### Target band gap of BaZrO3 (cubic perovskite): search over pressure

The pressure at which the band gap of BaZrO3 (cubic perovskite) comes to 3.251 eV, within 0.006 eV, is sought. Calculations were performed with PBE in GPAW. No settings other than 0, 3, 6 and 9 GPa were considered in the calculations.

A first run is made at 0 GPa. It gives 3.131 eV.

A value that was too low was obtained in the first run, which used one of the two extreme settings. The remaining candidates all lay on one side, and 6 GPa was taken next. The result was 3.214 eV.

The target is estimated at about 8.7 GPa by a straight line through the two latest runs. The nearest setting that can be used is 9 GPa, and it gives 3.249 eV.

The target is met: 9 GPa gives 3.249 eV, after three runs in total.